Here I looked for the biaxial strain in the (001) plane that gives PdPt3Mo2 (Pmm2) a density of 15.70 g/cm³, allowing a deviation of 0.02 g/cm³. All runs used EAM in LAMMPS 22 Jul 2025. One thing to be aware of is that the setting cannot be varied freely. Runs are possible at -1, 0, +1 and +2 % and at no other values.

A first run at 0 % gives 15.84 g/cm³. The current result is too high, and stretching a crystal usually lowers its density. Putting those two together, the next setting to try was +2 %. It gave 15.54 g/cm³.

From the last two runs, a linear estimate gives about +0.9 %. Taking the nearest available setting, +1 %, the result is 15.70 g/cm³. That is within the tolerance, so the search stops here.

So you can follow the steps, I have put all the runs in a table in the order they were made.

```json
[
  {"strain (%)": 0, "density (g/cm³)": 15.84},
  {"strain (%)": 2, "density (g/cm³)": 15.54},
  {"strain (%)": 1, "density (g/cm³)": 15.70}
]
```